# Finding the thickness of a film with (10-10) faces that gives CuSn (NiAs type) a chosen density of states near the Fermi level

The density of states near the Fermi level of CuSn (NiAs type) is to be brought to 0.49 states/eV per atom, within 0.01 states/eV per atom, by choosing the thickness of a film with (10-10) faces. r2SCAN calculations in VASP 6.6.1 are used. Structure relaxation was done earlier, with LDA. Runs can be made at 3.5, 7.1, 10.6 and 14.1 Å only.

The first run, at 14.1 Å, gives 0.39 states/eV per atom. A result that is too low at an extreme setting leaves settings on one side only. The search therefore continued with 10.6 Å. This run gave 0.43 states/eV per atom. The step went in the right direction but fell short. At 7.1 Å, further along, the value is 0.47 states/eV per atom. The last step went the right way but not far enough. The next run is at 3.5 Å, further on. It gives 0.49 states/eV per atom. This is within the tolerance, and the search ended.